Searching among crystals that contain lanthanum for a chosen mean nearest-neighbour distance

To find a crystal among 13 crystals that contain lanthanum whose mean nearest-neighbour distance is 3.26 Å, within 0.04 Å, we run PBEsol calculations in SIESTA for one candidate at a time. The candidates and their known mean atomic mass are these:

\begin{tabular}{lr}
\hline
candidate & mean atomic mass (u) \\
\hline
CaLaBi (Cmm2) & 129.3 \\
LaNbSe4 (P-4m2) & 91.3 \\
SrLaCuO4 (I4mm) & 50.6 \\
LaScTaNbO8 (P2) & 48.8 \\
LaNiPS (P4/nmm) & 65.2 \\
LaH3 (Fm-3m) & 35.5 \\
NaLaZr2O6 (P4/mmm) & 44.0 \\
LaSi2 (P4\_132) & 65.0 \\
La2CdNiO6 (R3) & 54.5 \\
LaHfN2 (R-3m) & 86.4 \\
CsLaSi4 (Pmmm) & 64.0 \\
La2ZnSiO6 (R-3) & 46.7 \\
LaMg4 (Fmmm) & 47.2 \\
\hline
\end{tabular}

For crystals that contain lanthanum, a higher mean atomic mass mostly goes with a larger mean nearest-neighbour distance, as earlier results show. We use this to choose among the candidates.

The first candidate is La2ZnSiO6, and its mean nearest-neighbour distance comes out as 1.96 Å. The result is too low. Following the rule of thumb, we pick CaLaBi, which has a higher mean atomic mass of 129.3 u, and obtain 3.24 Å. This crystal is the one we were looking for, found after two runs.